At which strain along [010] under uniaxial stress does the minimum direct gap of Ca3GeS (Imma) reach 0.43 eV, within 0.01 eV? Calculations with LDA in CP2K 2026.2 answer this. Runs are available only at -4.5, -3, -1.5 and 0 %.

A first calculation at 0 % yields 0.56 eV. The starting setting lay at the limit of the range, and its value exceeded the target. All remaining candidates lay on one side of it. -3 % was tried next and gave 0.48 eV.

A linear estimate points to roughly -4.9 %, so the next run is at the nearest setting, -4.5 %. It gives 0.43 eV. This is within the tolerance. The search ends after three runs.